For MgZn3Cd4O8 (Pm), we search for the strain along [001] under uniaxial stress that gives a uniaxial stress of −1.9 GPa within 0.2 GPa. The calculations use SevenNet-0 in SevenNet. Only the settings -2.4, -1.2, +1.2 and +2.4 % are open to calculation.

The search begins at +1.2 %, where the result is 0.9 GPa. The current result is too high. It is known that more stretching needs more tensile stress. The search accordingly steps to −2.4 %, where the value becomes −1.8 GPa. This is close enough to the target of −1.9 GPa, which ends the search after two runs.